Here we search 10 crystals of four elements for one with a minimum direct gap of 4.54 eV, accepting a deviation of 0.06 eV. The calculations, made one candidate at a time, use LDA in FLEUR.

For every candidate the mean atomic mass is already known, as listed in the following table.

| candidate | mean atomic mass (u) |
|---|---|
| Lu3GaInN5 (R3m) | 77.95 |
| Sc2AlBiO6 (R3) | 42.19 |
| Ba2ZrTiO6 (P4/mmm) | 50.97 |
| K2TaNbO6 (P4/mmm) | 44.80 |
| LuSc2AlO6 (R3) | 38.79 |
| Al2GaAsP2 (P3m1) | 43.43 |
| Y6GaInN8 (C2/m) | 51.88 |
| ZrTiSn2O6 (P4mm) | 47.25 |
| K2PtSeS (Pmmm) | 76.86 |
| LaAl2BiO6 (R32) | 49.78 |

For crystals of four elements, earlier results suggest a simple rule: where the mean atomic mass is higher, the minimum direct gap is mostly smaller. We let this rule guide the search. For the first run we choose Al2GaAsP2, and obtain 1.63 eV. The result lies below the target. We therefore turn to LuSc2AlO6, which has a lower mean atomic mass of 38.79 u, and obtain 4.55 eV. This crystal therefore meets the target of 4.54 eV, and the search is complete. It took two runs.